This search goes through 15 crystals of three elements looking for an effective hole mass of 4.3 mₑ within 0.1 mₑ. The effective hole mass of each candidate comes from a separate WC calculation in SIESTA 5.4.2.

The table below lists the band gap of each candidate, taken from earlier calculations.

```
candidate     structure  band gap (eV)
CsInS2           I4/mcm          2.098
SrHCl            P4/nmm          4.036
Na4HgSb2           R-3m          0.706
Zn3CdTe4             Cm          1.008
Zn3CdO4           P-43m          0.405
Al4AsP3              Pm          1.646
TaFeSb     half-Heusler          0.842
MgCd3S4            Amm2          1.550
YIn2N3            P-3m1          0.797
SnPb5Te6           C2/m          0.467
Ga2HgTe4            I-4          0.744
MgGe3O4          P2_1/m          1.173
NaLiS2         P6_3/mmc          0.842
MgHgTe2            P3m1          0.478
TlGeI3             Cmcm          1.542
```

Earlier results for crystals of three elements show that those with a larger band gap mostly have a larger effective hole mass. This guides which candidate to try next. The first candidate is TlGeI3, and its effective hole mass comes out at 0.4 mₑ. That is too low, so we move to a crystal with a larger band gap: SrHCl, at 4.036 eV. It gives 4.3 mₑ. This crystal meets the target within the tolerance. The search took two runs in total.